## Screening crystals that contain barium by formation energy

The aim is to find, among 11 crystals that contain barium, one with a formation energy of -0.42 eV/atom ± 0.10 eV/atom. Candidates are calculated one by one with LDA in Quantum ESPRESSO.

The table below lists the mean nearest-neighbour distance of each candidate from earlier calculations.

| candidate | structure | mean nearest-neighbour distance (Å) |
|---|---|---|
| Ba2NCl | R-3m | 2.87 |
| Ba3ZnCd2 | P-3m1 | 3.47 |
| BaPb3 | Cu3Au type | 3.51 |
| Ba4CaSn5O15 | P4/mmm | 2.19 |
| BaSi2 | CdI2 type | 2.68 |
| Ba4GeBr4 | P-43m | 3.16 |
| BaCaVO4 | I4mm | 2.08 |
| Ba2Cl3F | Pn-3m | 3.01 |
| Ba4Cl5F3 | P-43m | 2.93 |
| BaNbO3 | cubic perovskite | 2.19 |
| Ba3NaBiO6 | R-3c | 2.28 |

Among crystals that contain barium, earlier results link a larger mean nearest-neighbour distance to a higher formation energy in most cases. We use this to choose. We start with Ba4CaSn5O15, which gives -2.52 eV/atom. This is too low. A crystal with a larger mean nearest-neighbour distance is next: Ba4GeBr4, with 3.16 Å. It gives -1.66 eV/atom. The result falls short of the target. We move to BaPb3, with a larger mean nearest-neighbour distance of 3.51 Å, and get -0.44 eV/atom. This crystal matches the target. No further candidates are needed.